The question is at which biaxial strain in the (001) plane the mean nearest-neighbour distance of GeSn2C (I2_12_12_1) comes to 2.247 Å, within 0.001 Å. It is settled by PBEsol calculations run in GPAW. The settings open to us are limited to 0, +1.2, +2.4 and +3.6 %.

First run at +2.4 % gives 2.261 Å.

Stretching a crystal usually moves its atoms apart. With the current value too high, that points to +1.2 %, which gives 2.255 Å.

By a straight line through the last two points, the target lies at about −0.4 %. The run at 0 %, the closest setting available, gives 2.247 Å.

This is within the tolerance, so the search ends.